# Which of the crystals that contain germanium has the wanted volume per atom

Which of 11 crystals that contain germanium has a volume per atom of 23.93 Å³, within 0.40 Å³? The volume per atom is calculated for one candidate at a time, with PBE in the unnamed code. The candidates and their known mean atomic mass are listed here.

| candidate | mean atomic mass (u) |
|---|---|
| GeSb2 (I4/mmm) | 105.38 |
| Ge3As2 (R-3c) | 73.55 |
| Ta2Si2Ge (P-6m2) | 98.14 |
| Be2Ge (antifluorite) | 30.22 |
| GeSn2N2 (Cmmm) | 67.61 |
| SiGe2N2 (I4/mmm) | 40.27 |
| SiGe (CsCl type) | 50.36 |
| Mo2Ge (P4/mmm) | 88.18 |
| SiGeTe2S2 (P6/mmm) | 70.01 |
| SiGe3 (P4/mmm) | 61.49 |
| Ge3SnSe4 (P4/mmm) | 81.56 |

We choose by mean atomic mass. For crystals that contain germanium, a higher mean atomic mass has mostly gone with a larger volume per atom.

Be2Ge is calculated first. Its volume per atom is 12.92 Å³. The value is too low. A higher mean atomic mass should help, so we try Ge3SnSe4 (81.56 u). It gives 24.09 Å³. This crystal matches the target. The search ends.